Here we have 11 crystals that contain tantalum, and we want the one whose phonon-limited resistivity at 300 K is 10.1 μΩ cm, within 0.9 μΩ cm. We'll compute phonon-limited resistivity at 300 K candidate by candidate with r2SCAN in the unnamed plane-wave code. For each candidate, the Drude plasma energy is already known from earlier calculations, as shown in the table.

| candidate | Drude plasma energy (eV) |
|---|---|
| BaTaO3 (cubic perovskite) | 4.876 |
| HfTaNbC3 (Imm2) | 6.350 |
| TaW2CN2 (Cm) | 4.520 |
| TaNbCN (Pmm2) | 4.590 |
| TaNb2CN2 (P-6m2) | 3.968 |
| Ta2NbCN2 (P3m1) | 3.993 |
| Ta2Si3Ge (Amm2) | 5.780 |
| Ta3Mo2 (R-3m) | 5.643 |
| Ta2CuW (P4/mmm) | 4.779 |
| ZrTaV2Ge2 (P4mm) | 3.427 |
| TaMo2CN2 (P3m1) | 3.982 |

So to pick the next candidate, we lean on what earlier results show for crystals that contain tantalum: those with a higher Drude plasma energy mostly have a lower phonon-limited resistivity at 300 K.

Starting with TaMo2CN2, the result is 33.8 μΩ cm.

Since the result is above the target, we pick Ta2Si3Ge with its higher Drude plasma energy of 5.780 eV. That gives 10.1 μΩ cm.

That's within the tolerance of the target, so we have found our crystal.